We run VASP with r2SCAN at several values of the share of S replaced by As until the lattice parameter a of TaCu3S4 (P-43m) lies within 0.001 Å of 5.512 Å. The setup permits runs at 0, 6.25, 12.5 and 25 %. No intermediate or further settings enter the calculation.

The first run, at 25 %, gives 5.523 Å. The first run uses the outermost setting and returns a value that is too high, so every remaining candidate lies on one side of it. The next run uses 6.25 % and gives 5.507 Å. Drawing a straight line through the last two results, we expect the target at about 12.1 %. The run at 12.5 %, the nearest setting, yields 5.512 Å. This is close enough to the target of 5.512 Å, and the protocol ends after three runs.